For ZrIr2MoSi2 (Pmc2_1), the pressure giving a volume per atom of 14.82 Å³ within 0.02 Å³ is located by calculations with r2SCAN in VASP 6.6.1. Calculations are available only at the following settings: 0, 2, 4 and 8 GPa.

Run 1 is made at 0 GPa and gives 15.05 Å³. It is known that pressure lowers the volume per atom. As the value was too high, the search moved to 2 GPa, and the result was 14.93 Å³. Linear estimation from the last two runs places the target near 3.8 GPa. The closest available setting, 4 GPa, gives 14.82 Å³. The deviation from the target is within the tolerance. The search therefore ends.